**The volume per atom of AlH3 (Pnnm) as a function of biaxial strain in the (010) plane**

The question considered here is the biaxial strain in the (010) plane at which AlH3 (Pnnm) attains a volume per atom of 8.947 Å³, with a tolerance of 0.030 Å³. Calculations with PBEsol, carried out in ABINIT, are used to answer it. Calculations are available only at -4.5, -3, -1.5 and 0 %.

The first run, at 0 %, gives 9.560 Å³. Stretching a crystal usually gives it more volume, as is known. As the value so far is too high, the search continues with -3 %, which produces 9.142 Å³. A straight line through the two most recent results suggests the target near -4.4 %. The closest available setting is at -4.5 %, and there the value is 8.931 Å³. This satisfies the tolerance. The search therefore ends, having required three runs in total.